At which pressure does the Fermi velocity of LiBi (P4/mmm) reach 15.407 ×10⁵ m/s, within 0.080 ×10⁵ m/s? Calculations with r2SCAN in VASP 6.6.1 are used to find out. The accessible settings are limited to 0, 1, 2 and 4 GPa.

At 2 GPa, the starting point, the result is 14.748 ×10⁵ m/s.

The result lies below the target. To learn which way to move, a second run is made at 1 GPa. It gives 14.345 ×10⁵ m/s.

The last two runs, joined by a straight line, meet the target near 3.6 GPa. Of the available settings, 4 GPa is closest. It gives 15.389 ×10⁵ m/s.

This meets the tolerance. The search is complete.